Locating a wanted maximum zone-centre phonon frequency without LO shift among crystals of space group Cmcm

This section searches 11 crystals of space group Cmcm for one whose maximum zone-centre phonon frequency without LO shift is 427.88 cm⁻¹, within 30.00 cm⁻¹. Each candidate is calculated in turn with PBEsol in Quantum ESPRESSO.

For every candidate, the mean atomic mass is known in advance. The values are as follows.

| candidate | mean atomic mass (u) |
|---|---|
| PbBiClO2 | 96.7 |
| VInO4 | 38.3 |
| VGaO4 | 30.8 |
| NaBF4 | 18.3 |
| CsAgO | 85.6 |
| K2AuAs | 87.5 |
| InI | 120.9 |
| HfSi | 103.3 |
| TiSi2 | 34.7 |
| CsKCl2 | 60.7 |
| VAlO4 | 23.7 |

Since earlier results for crystals of space group Cmcm show that those with a higher mean atomic mass mostly have a lower maximum zone-centre phonon frequency without LO shift, the mean atomic mass of each candidate offered a guide to where its maximum zone-centre phonon frequency without LO shift would lie. Starting with CsAgO, the calculation gives 518.09 cm⁻¹. This is too high, so a crystal with a higher mean atomic mass is next: PbBiClO2, whose mean atomic mass is 96.7 u. It gives 526.79 cm⁻¹. For PbBiClO2, the value moved away from the target. The mean atomic mass is evidently not the only factor, and the search continues. With the value too high, a candidate with a higher mean atomic mass follows. HfSi, whose mean atomic mass is 103.3 u, gives 418.74 cm⁻¹. This matches the target of 427.88 cm⁻¹, so the search stops with this crystal.